Adjusting biaxial strain in the (001) plane to reach a chosen volume per atom in TiO2 (I4_1/amd)

Goal for TiO2 (I4_1/amd): find the biaxial strain in the (001) plane that gives a volume per atom of 11.74 Å³, to within 0.01 Å³. Runs are done in MACE 0.3.16 at the MACE-MPA-0 level. The available settings are -1.2, 0, +1.2 and +2.4 %, and no others can be run.

Starting at +2.4 %, the calculation gives 12.01 Å³. Stretching a crystal usually gives it more volume. With the value too high, that points to 0 % as the next setting. Result: 11.81 Å³.

Straight-line estimate: -0.8 %. The run at -1.2 %, nearest to it, yields 11.74 Å³. Done after three runs. The setting -1.2 % gives 11.74 Å³.